Tuning Se2C (P4_2/mnm) to a target band gap by way of the pressure

The question is at which pressure the band gap of Se2C (P4_2/mnm) comes to 2.212 eV, within 0.080 eV. It is settled by optB86b-vdW calculations run in VASP 6.6.1. Structures were relaxed beforehand with HSE06+D3. Runs are possible only at 0, 1, 2, 3 and 4 GPa.

A first calculation at 0 GPa yields 2.398 eV. Result too high at the extreme setting used first. Only one side is left to try, starting with 2 GPa: 1.689 eV.

Target bracketed by 0 GPa and 2 GPa. Next run at 1 GPa, between them: 1.976 eV. The target of 2.212 eV is bracketed by 0 GPa and 1 GPa, adjacent settings whose results both fall outside the tolerance. The nearer one is 0 GPa (2.398 eV). By straight-line interpolation the target would be reached at about 0.4 GPa.